Among 15 point defects in crystals that contain indium, we look for one whose defect formation energy is 3.4 eV, to within 0.3 eV. Each candidate is calculated separately with PBEsol, using Quantum ESPRESSO 7.5.

For reference, we list the outward shift of the neighbours of each candidate. These values come from earlier calculations.

```
candidate	crystal structure	defect	mean outward shift of neighbours (Å)
MgTiAlInN4	P3m1	N vacancy (next to 1 Al, 1 In and 3 Mg), cell of 31 atoms	0.05
InAlN2	R-3m	In-on-Al antisite, cell of 28 atoms	0.12
InN	zinc blende	In vacancy, cell of 31 atoms	0.24
In6As5P	P3m1	In vacancy (site 1 of 6), cell of 35 atoms	-0.23
In2CdSe4	P-42m	In-on-Cd antisite, cell of 28 atoms	-0.02
GaIn3As2P2	Amm2	As-on-In antisite (site 1 of 2), cell of 32 atoms	-0.03
Mn6GaInC2	Fm-3m	In vacancy, cell of 39 atoms	-0.01
YSc2In2N5	R-3m	Sc vacancy, cell of 29 atoms	0.17
AlGa2InO6	Cm	O vacancy (next to 2 Ga), cell of 29 atoms	-0.20
Sc3InN4	R-3m	N vacancy (next to 3 In and 3 Sc), cell of 31 atoms	0.03
Y2Sc2InN5	Cm	Y vacancy (site 2 of 2), cell of 29 atoms	0.14
AlGaIn2O6	R3	O vacancy (next to 1 Al and 1 Ga), cell of 39 atoms	0.12
InTe	–	Te vacancy, sheet, cell of 35 atoms	-0.40
InGaZnO4	Imma	O vacancy (next to 1 Ga, 2 In and 1 Zn), cell of 27 atoms	-0.07
ScInCu2O4	P-3m1	In-on-Sc antisite, cell of 32 atoms	0.05
```

In earlier results for point defects in crystals that contain indium, crystals whose outward shift of the neighbours is larger mostly have a defect formation energy that is higher. This gives us a reasonable order in which to try the candidates.

The calculation for the N vacancy in Sc3InN4 comes first and gives 2.1 eV. The result is below the target. We therefore choose a candidate with a larger outward shift of the neighbours, namely the In-on-Al antisite in InAlN2 at 0.12 Å, and obtain 3.2 eV. With this, the target of 3.4 eV is met, and the search among the crystals ends.